We look for the biaxial strain in the (100) plane at which NbWN2Cl2 (Cm) has a volume per atom of 15.448 Å³ (to within 0.070 Å³), using vdW-DF-C09 in SIESTA. Runs can be performed at -2.4, -1.2, 0, +1.2 and +2.4 %, but not at any intermediate setting.

We start at 0 %, which gives 14.780 Å³. The value we have is too low, and stretching a crystal usually gives it more volume. This places the next run at +2.4 %, which returns 15.493 Å³. That result meets the target of 15.448 Å³ within the tolerance, and we stop after two runs. An interpolation between runs places exactly 15.448 Å³ near +2.25 %.